Which of 11 crystals that contain selenium has a maximum atomic spin moment of 0.39 μB, within 0.04 μB? The maximum atomic spin moment is calculated with PBE+D3(BJ) in VASP 6.6.1, one candidate at a time.

The table below lists the volume per atom for each candidate, taken from earlier calculations.

\begin{tabular}{lrr}
\hline
candidate & structure & volume per atom (Å³) \\
\hline
ZrVTe2Se2 & Pm & 23.810 \\
VSe2 & R-3m & 19.213 \\
Hf2VSe6 & C2/m & 22.365 \\
VInSe2S2 & P-6m2 & 20.041 \\
VSnSe4 & P3m1 & 22.611 \\
TiVTe2Se2 & Pm & 22.182 \\
TiPSe3 & R-3 & 21.139 \\
VAlSe2O2 & P-6m2 & 14.571 \\
ZrVSe2S2 & P-3m1 & 19.999 \\
Re4Te3Se2S3 & P3m1 & 19.834 \\
VInSe2S2 & Cm & 21.780 \\
\hline
\end{tabular}

The choice is guided by earlier results for crystals that contain selenium: in these, a larger volume per atom mostly accompanies a larger maximum atomic spin moment.

The calculation for TiVTe2Se2, the first candidate, gives a maximum atomic spin moment of 1.21 μB.

This is too high, so a crystal with a smaller volume per atom is taken next: VSe2, whose volume per atom is 19.213 Å³. It gives 0.46 μB.

The value lies above the target. The next candidate has a smaller volume per atom: VAlSe2O2, at 14.571 Å³, which gives 0.39 μB.

The calculation for VAlSe2O2 gives 0.39 μB, which meets the target after three runs.